Finding the pressure that gives SrCaHf2O6 (P4/mmm) a chosen volume per atom

We look for the pressure that gives SrCaHf2O6 (P4/mmm) a volume per atom of 13.285 Å³, within 0.040 Å³, using MACE-MPA-0 calculations in MACE 0.3.16. The available runs cover 0, 2.5, 5 and 10 GPa and nothing in between.

A first run at 0 GPa returns 14.001 Å³.
So far the result is too high, and pressure lowers the volume per atom. That points the search toward 2.5 GPa, where the value becomes 13.799 Å³.
A linear estimate based on the last two runs lands at about 8.9 GPa, so the next run uses 10 GPa, the nearest available setting. It gives 13.275 Å³.
This lies close enough to the target to end the search.